### Picking out one of the crystals that contain antimony by its Young's modulus

The question is which of 11 crystals that contain antimony has a Young's modulus of 28 GPa, within 4 GPa. The Young's modulus is calculated for one candidate at a time with PBEsol in GPAW 26.7.0. For each candidate, the mean nearest-neighbour distance is known from previous calculations and is shown below.

| candidate | structure | mean nearest-neighbour distance (Å) |
|---|---|---|
| AlIn2Sb3 | I-4m2 | 2.7416 |
| Al2GaIn3Sb6 | P-4m2 | 2.7048 |
| RbMgSb | P4/nmm | 3.1715 |
| Na3Sb | Fm-3m | 3.2226 |
| MnIrSb | half-Heusler | 2.6087 |
| In3SbAsP | Imm2 | 2.6333 |
| In5Sb2As3 | Imm2 | 2.6634 |
| InB2Sb2As | Imm2 | 2.2360 |
| LiBeSb | P4/nmm | 2.6316 |
| Fe3Sb | Cu3Au type | 2.6645 |
| Al2SbAs | P-4m2 | 2.5329 |

For crystals that contain antimony, earlier results show that the Young's modulus is mostly lower where the mean nearest-neighbour distance is larger, so the search follows that trend.

RbMgSb was calculated first and gives a Young's modulus of 35 GPa.

The result is too high, so a crystal whose mean nearest-neighbour distance is larger comes next. That is Na3Sb (3.2226 Å), which gives 30 GPa.

This is the one we were after, which ends the search after two runs.